Screening of crystals of space group P4/mmm by transverse speed of sound

A transverse speed of sound of 3.65 km/s, within 0.08 km/s, is the target of this search among 11 crystals of space group P4/mmm. For each candidate, the transverse speed of sound is obtained from a separate PET-OMAD-S calculation in UPET.

The mean nearest-neighbour distance of each candidate, known from earlier calculations, is listed below.

```
candidate,mean nearest-neighbour distance (Å)
MgZnAg6,2.828
TaNbNi2,2.676
ZnHgS2,2.620
InAg6Au,2.878
GaPt6Bi,2.755
AuPt,2.809
Pb2TeS,3.104
Ga2TeS,2.751
RhIr,2.689
CaGe2Sn,3.085
NbCo2Rh,2.598
```

Candidates are selected using a trend found in earlier results for crystals of space group P4/mmm: those with a larger mean nearest-neighbour distance mostly have a lower transverse speed of sound.

1. A first calculation is made for Ga2TeS, yielding 2.13 km/s.
2. A smaller mean nearest-neighbour distance is sought in the next candidate because the last result lies below the target. This leads to NbCo2Rh, with 2.598 Å, which gives 3.62 km/s.

The target is thereby met within the tolerance, and this crystal is taken as the one looked for.